We seek a crystal with a density of states near the Fermi level of 0.368 states/eV per atom, within 0.030 states/eV per atom, among 12 crystals that contain lanthanum. Each candidate is calculated in turn with PBE, using Quantum ESPRESSO 7.5. The table below lists the volume per atom for each candidate. These values come from earlier calculations.

```json
[
  {"candidate": "LaCu2", "structure": "P6/mmm", "volume per atom (Å³)": 20.85},
  {"candidate": "LaCuAg", "structure": "P-6m2", "volume per atom (Å³)": 23.17},
  {"candidate": "La2Au2SnAs", "structure": "P-6m2", "volume per atom (Å³)": 25.62},
  {"candidate": "LaNi5", "structure": "P6/mmm", "volume per atom (Å³)": 14.38},
  {"candidate": "La2CoO4", "structure": "I4/mmm", "volume per atom (Å³)": 13.50},
  {"candidate": "LaH2", "structure": "fluorite", "volume per atom (Å³)": 15.09},
  {"candidate": "LaGa2Pd", "structure": "Cmmm", "volume per atom (Å³)": 21.70},
  {"candidate": "LaCrSO2", "structure": "P4/mmm", "volume per atom (Å³)": 14.74},
  {"candidate": "La2FeCoO6", "structure": "P4/mmm", "volume per atom (Å³)": 11.46},
  {"candidate": "La3Sn", "structure": "Cu3Au type", "volume per atom (Å³)": 32.17},
  {"candidate": "LaIrGe", "structure": "I4_1md", "volume per atom (Å³)": 22.96},
  {"candidate": "LaRuSi3", "structure": "I4mm", "volume per atom (Å³)": 18.24}
]
```

Earlier work on crystals that contain lanthanum links the volume per atom to the density of states near the Fermi level. Where the volume per atom is larger, the density of states near the Fermi level is mostly higher as well. This guides the selection. For the first candidate, LaCu2, the density of states near the Fermi level is 0.638 states/eV per atom. The result is above the target. Moving to a smaller volume per atom leads to LaH2, whose volume per atom is 15.09 Å³. The calculation gives 0.328 states/eV per atom. The value falls short of the target, so the search moves to a larger volume per atom. The next candidate, LaRuSi3, has 18.24 Å³. It yields 0.378 states/eV per atom. This crystal is therefore the one sought, and the search ends.